The aim was to find the pressure that brings the density of Ga2PN (P-3m1) to 4.37 g/cm³, within 0.02 g/cm³. The calculations used rVV10 in the unnamed plane-wave code. Calculations are available only at 0, 1.5, 3 and 4.5 GPa.

The first run, at 0 GPa, gave 4.20 g/cm³. So far the result is too low. It is known that pressure raises the density. The search therefore moves to 1.5 GPa. There the value is 4.38 g/cm³. This meets the tolerance. In total, the search required two runs.